## Crystals of space group Amm2 with a prescribed minimum direct gap

Which of 11 crystals of space group Amm2 has a minimum direct gap of 1.37 eV, within 0.10 eV? Candidates are calculated one after another with PBEsol in VASP 6.6.1.

Known values of the formation energy from earlier calculations are collected for all candidates here.

| candidate | formation energy (eV/atom) |
|---|---|
| CdPb3Te3Se | -0.36 |
| Zr2HfSnO8 | -3.08 |
| AlGa2In3N6 | -0.10 |
| Zr2HfTiO8 | -3.41 |
| Ba2ZrTiO6 | -3.30 |
| K2TaVO6 | -2.54 |
| B4AsP3 | -0.32 |
| Zr2HfSiO8 | -3.19 |
| Mg7HgTe2Se6 | -0.98 |
| KScPb2S6 | -0.67 |
| Zr2HfGeO8 | -3.01 |

In earlier results for crystals of space group Amm2, crystals whose formation energy is higher mostly had a smaller minimum direct gap. The search follows this rule within the family.

Starting with Ba2ZrTiO6 gives 3.05 eV. With the result too high, Mg7HgTe2Se6 is chosen for its higher formation energy of -0.98 eV/atom. It returns 1.40 eV. That value meets the target of 1.37 eV, so this crystal is the one looked for.